Among 8 films that contain zinc, the search is for one with an ionisation energy of 4.72 eV within 0.04 eV, using PBE calculations in GPAW 26.7.0, one candidate at a time. All calculations start from structures previously relaxed with LDA. Listed below is the band gap of every candidate, as obtained in earlier calculations.

| candidate | crystal structure | film | band gap (eV) |
|---|---|---|---|
| ZnSnO3(001) | C2/m | 17.4 Å | 1.426 |
| Mg2ZnCdO4(11-20) | P3m1 | 6.6 Å | 1.805 |
| LiZnSb(11-20) | P6_3mc | 8.7 Å | 0.679 |
| ZnCd2Te2Se(010) | Imm2 | 10.9 Å | 1.244 |
| HgZnTe2(11-20) | R3m | 8.8 Å | 1.244 |
| ZnSnP2(110) | I-42d | 3.9 Å | 1.171 |
| ZnCdSb3I(010) | Cc | 10.0 Å | 0.365 |
| ZnSnSb2(110) | I-42d | 4.4 Å | 0.482 |

The choice draws on earlier results for films that contain zinc: those with a larger band gap mostly show a higher ionisation energy.

1. A first calculation, for ZnSnP2(110), yields an ionisation energy of 5.29 eV.
2. With the result too high, ZnSnSb2(110) is chosen for its smaller band gap of 0.482 eV. It yields 4.73 eV.

With this result, the crystal sought has been found.